For HgZnTe2 (R3m), the aim is a band gap of 0.849 eV, within 0.040 eV. The question is what thickness of a film with (11-20) faces gets there, and PBE calculations in GPAW answer it. Here the choice is restricted: a run can be set up at 4.5, 6.8, 9.1 and 11.3 Å, but nowhere else.

The search opens at 6.8 Å, with a result of 1.084 eV.

Too high, then. To learn which way the value moves, a second calculation at 11.3 Å follows, and it yields 0.862 eV.

This lands close enough to the target of 0.849 eV, and the search stops there.